**Screening of crystals that contain silicon for a specified effective electron mass**

Among 14 crystals that contain silicon, a crystal with an effective electron mass of 0.72 mₑ, within 0.03 mₑ, was sought by calculating the effective electron mass of one candidate after another with PBEsol in SIESTA. The atomic positions and cell shapes had been optimized beforehand with PBE. Earlier calculations give the band gap for each candidate, as shown below.

```
candidate,structure,band gap (eV)
Si2N2O,Cmc2_1,4.935
SiGeSn2O8,Immm,0.833
Mg2SiSnP4,C2,1.550
Cs2NaLiSiO4,P1,3.158
SiCO4,C222_1,6.376
HfSi2O6,C222,4.967
Si4GeC3O16,C2,5.046
Si13Ge,R3m,0.457
SnSiO4,P2,2.477
HfSi3Pb2N8,Pm,0.480
MgZn3Si4N8,R-3m,2.323
Si5GeC6,P3m1,1.625
Hf4Si3GeO16,P-43m,4.903
Ti4NiPt3Si4,P-43m,0.851
```

Among crystals that contain silicon, a larger band gap has in earlier results mostly gone with a larger effective electron mass, which served as a guide in choosing the next candidate. A calculation for Si13Ge, the first candidate, yields 0.26 mₑ. Since the value falls short of the target, the next candidate is Cs2NaLiSiO4, whose band gap is larger at 3.158 eV. Its result is 0.42 mₑ. Too low a value calls for a larger band gap, so Si4GeC3O16, with 5.046 eV, follows and gives 1.00 mₑ. As the value is above the target, Hf4Si3GeO16 is chosen next for its smaller band gap of 4.903 eV, and it gives 0.70 mₑ. This crystal is therefore the one that was sought, and the search ended there.